Question: which of 13 crystals of space group Cmcm has a minimum optical phonon frequency of 48 cm⁻¹, within 4 cm⁻¹? We calculate the minimum optical phonon frequency with r2SCAN in the unnamed plane-wave code, one candidate at a time.

Known volumes per atom of the candidates, from earlier calculations:

```
candidate  volume per atom (Å³)
RbBF4                    18.008
VB                        8.967
NbSi2                    15.015
CaTeO4                   15.266
CaSeO4                   13.935
InBr                     32.537
LaAu                     27.709
InI                      37.837
TlPbI3                   42.247
CaSO4                    12.697
Ba2SrO3                  19.325
LiH2ClO                  11.063
ThKCuS3                  25.111
```

Among crystals of space group Cmcm, a larger volume per atom has mostly gone with a lower minimum optical phonon frequency in earlier results, so the search uses that. The first run, for RbBF4, gives 11 cm⁻¹. Too low, so we go to a smaller volume per atom: CaSeO4 (13.935 Å³), which gives 48 cm⁻¹. That fits, so the search stops with this crystal after two runs.